The task: among 13 crystals of the CsCl type, find one with a volume per atom of 13.155 Å³, within 0.500 Å³. Each candidate is calculated in turn with LDA in VASP. The table lists the known mean atomic mass of each candidate:

| candidate | mean atomic mass (u) |
|---|---|
| GdAg | 132.56 |
| NiCu | 61.12 |
| LuMg | 99.64 |
| VMo | 73.45 |
| ZnCu | 64.46 |
| LiPd | 56.68 |
| NbRu | 96.99 |
| MgTl | 114.34 |
| AuW | 190.41 |
| LaMg | 81.61 |
| FePd | 81.13 |
| OsSi | 109.16 |
| MnMo | 75.44 |

The choice is guided by earlier results. In crystals of the CsCl type, a higher mean atomic mass mostly comes with a larger volume per atom.

1. The search begins with LiPd. It gives 12.234 Å³.
2. Too low. We move to a higher mean atomic mass and pick NiCu (61.12 u). The result is 10.490 Å³.
3. For NiCu, the value went the wrong way. So mean atomic mass alone does not decide the result. We continue. To raise the result, we choose a crystal with a higher mean atomic mass, FePd at 81.13 u, which gives 13.025 Å³.

That is close enough to 13.155 Å³. The search ends after three runs.